The band gap of crystals that contain aluminium: a search for a given value

To find a crystal among 13 crystals that contain aluminium with a band gap of 3.19 eV, within 0.20 eV, the candidates were calculated one by one with LDA, using CP2K. The structures used here had previously been relaxed with PBEsol.

The search made use of the mean atomic mass, known for every candidate, as listed in the following table.

```
candidate             mean atomic mass (u)
Al3GaB2As6 (P31m)                    51.82
La2AlBiO6 (P4/mmm)                   60.98
AlIn (Pm)                            70.90
AlFeCoNi (P4mm)                      50.11
LaAl2BiO6 (P4_2/mcm)                 49.78
Sc3Zn2AlO8 (R-3m)                    30.04
AlGaInN3 (Cc)                        42.26
Sc2Al2GaInN6 (C2)                    34.37
AlGaO3 (R3c)                         28.94
ScAlGaN3 (I4mm)                      30.61
Y4AlGa3N8 (P3m1)                     43.99
Al2O3 (C2/m)                         20.39
ScAl2 (cubic Laves)                  32.97
```

Earlier results for crystals that contain aluminium showed that those with a higher mean atomic mass mostly had a smaller band gap, and this guided the choice of candidates.

The calculation for Sc2Al2GaInN6, the first candidate, gave 1.92 eV. Since the result was too low, the next candidate was chosen with a lower mean atomic mass. This was Al2O3 (20.39 u), which gave 4.48 eV. The last two results, joined by a straight line, pointed to a mean atomic mass of about 27.43 u. The nearest remaining candidate, AlGaO3 with 28.94 u, gave 3.83 eV. Based on a linear estimate from the last two results, the target corresponded to a mean atomic mass of about 37.36 u. Next came ScAl2, the nearest remaining candidate (32.97 u), which gave 0.00 eV. From the last two results, a straight line suggested a mean atomic mass of about 29.61 u. Among those left, Sc3Zn2AlO8 was nearest at 30.04 u, and its result was 3.18 eV. After five runs, Sc3Zn2AlO8 was found to meet the target with 3.18 eV.